The target is a mean nearest-neighbour distance of 2.1928 Å for AlBAs2 (I2_12_12_1), within 0.0005 Å. The corresponding strain along [001] under uniaxial stress is located by a sequence of PBEsol calculations in VASP. The available runs are restricted to -3, -2, -1 and 0 %, and no intermediate settings can be computed.

A first calculation at 0 % gives 2.1959 Å.

The current value is too high. It is known that stretching a crystal usually moves its atoms apart. The search therefore moves to -1 %, which yields 2.1925 Å. Since this is within the tolerance, the search terminates here, having required two runs.